Which biaxial strain in the (001) plane brings LaSb (rock salt) to the target volume per atom?

Using PBE in the unnamed code, we look for the biaxial strain in the (001) plane at which LaSb (rock salt) has a volume per atom of 36.082 Å³, give or take 0.050 Å³. Calculations are only available at the following settings: 0, +0.5, +1 and +1.5 %.

The starting point is 0 %, with a result of 35.118 Å³. With the value too low at this point, the physics helps: stretching a crystal usually gives it more volume. Following that, the next setting is +1 %, which gave 35.737 Å³. From a straight line through the two latest points, the target should lie near +1.56 %. At +1.5 %, the nearest available setting, we get 36.048 Å³. This is close enough to the target of 36.082 Å³, and the search ends after three runs.